**Progress report: searching crystals of space group P-4m2 for a given minimum direct gap**

My aim is a crystal among 11 crystals of space group P-4m2 with a minimum direct gap of 2.79 eV, give or take 0.09 eV. I run RPBE calculations in GPAW for one candidate after another. The starting point was a set of structures relaxed earlier with PBE. The mean atomic mass of each candidate is already known and is listed below.

```
candidate     mean atomic mass (u)
Cd4Te3S                     108.06
Ca2PbP2                      69.86
YTaO4                        55.64
Cs2Ge2Br3Cl3                 75.71
Cs2Pb2Br3Cl3                102.63
GaAlN2                       31.18
TaBiO4                       75.65
GaInP2                       61.62
Zr3HfO8                      48.35
Mg4Te3S                      64.01
Cs2Sn2Br3Cl3                 84.93
```

For crystals of space group P-4m2, the minimum direct gap is mostly smaller where the mean atomic mass is higher, according to earlier results. This guided my choice. First I calculated GaInP2, and the minimum direct gap is 0.90 eV. The value is below the target. I therefore chose GaAlN2, with its lower mean atomic mass of 31.18 u, and got 2.74 eV. That result, 2.74 eV for GaAlN2, is close enough to 2.79 eV, and the search ends here after two runs.